The question is at which thickness of a film with (111) faces the mean nearest-neighbour distance of Au (fcc) reaches 2.7230 Å, within 0.0030 Å. Calculations with EAM in LAMMPS answer it. Runs are available only at 4.7, 7, 9.3 and 11.7 Å.

At 9.3 Å, the first run gives 2.7791 Å. The result is too high. To learn the direction, a second run is made at 7 Å. It gives 2.7706 Å. The last step went the right way but not far enough. The next run is at 4.7 Å. It gives 2.7245 Å. This is within the tolerance of the target, so the search stops.